In this exercise we search among 13 crystals that contain strontium for one whose mean nearest-neighbour distance is 3.051 Å within 0.040 Å. Each candidate is calculated in turn with PET-OMAD-S in UPET.

For each candidate we already know the mean atomic mass, as shown in the following table.

```
candidate            mean atomic mass (u)
Sr3CaF8 (Pm-3m)                        38
SrCd4S5 (R-3m)                         70
SrNb2PbO6 (P4/mmm)                     58
SrCa3S (Pm-3m)                         48
Cs2SrSnCl6 (P4/mmm)                    68
SrSnB2O6 (R-3)                         32
BaSr2Al3Si3H3 (R3)                     40
SrMgSi (P4/nmm)                        47
Sr3V2O7 (I4/mmm)                       40
Sr2TiNbO6 (P4/mmm)                     41
Sr2AlPd2 (Fdd2)                        83
SrLi (CsCl type)                       47
Sr2TiRuO6 (P4/mmm)                     42
```

Earlier results for crystals that contain strontium show that those with a higher mean atomic mass mostly have a larger mean nearest-neighbour distance, and we use this to guide the choice among the candidates.

The first candidate is SrMgSi, and its mean nearest-neighbour distance comes out as 2.943 Å.

Since the result is too low, we choose SrCa3S, whose mean atomic mass of 48 u is higher. The calculation gives 3.053 Å.

This is the crystal we were looking for, and it took two runs to find it.